**A wanted maximum zone-centre phonon frequency without LO shift sought among crystals of three elements**

Which of 10 crystals of three elements has a maximum zone-centre phonon frequency without LO shift of 715.4 cm⁻¹, within 10.0 cm⁻¹, is determined with LDA in GPAW 26.7.0, the maximum zone-centre phonon frequency without LO shift being calculated for one candidate at a time. The table below lists the mean nearest-neighbour distance of the candidates as known from earlier calculations.

| candidate | mean nearest-neighbour distance (Å) |
|---|---|
| Ni2AgSn (Heusler) | 2.61 |
| LaPtBi (half-Heusler) | 2.95 |
| AlAuO2 (R-3m) | 1.96 |
| HgSnS2 (P-4m2) | 2.59 |
| Al2SeS (R3m) | 2.37 |
| ZrHfGe2 (P4/mmm) | 2.67 |
| MgZnSe2 (P3m1) | 2.44 |
| Li6MgCl8 (Fm-3m) | 2.48 |
| MnCrAl2 (Heusler) | 2.53 |
| BeGeAs2 (R3m) | 2.28 |

For crystals of three elements, a larger mean nearest-neighbour distance has mostly been found together with a lower maximum zone-centre phonon frequency without LO shift. The next candidate is chosen on this basis.

For Ni2AgSn, taken first, the maximum zone-centre phonon frequency without LO shift is found to be 216.0 cm⁻¹. The result falls short of the target, and a candidate with a smaller mean nearest-neighbour distance is therefore chosen, namely AlAuO2 (1.96 Å). It yields 717.0 cm⁻¹. The crystal sought is thus found after two runs.